### The band gap of AlIn3P4 (P-43m) as a function of strain along [111] under uniaxial stress

At which strain along [111] under uniaxial stress does the band gap of AlIn3P4 (P-43m) reach 2.66 eV, within 0.01 eV? I answer this question with calculations using PBE0 in PySCF. The atomic positions and cell shapes are those obtained by an earlier relaxation with r2SCAN. The available data are limited to the settings -3, -2, -1 and 0 %.

At 0 %, the starting point, the result is 2.71 eV. I began at one end of the range of settings, and the result there was too high. All remaining candidates lie on the opposite side, so the second run uses -2 %. It gives 2.66 eV. This meets the target of 2.66 eV within the tolerance, which concludes the search.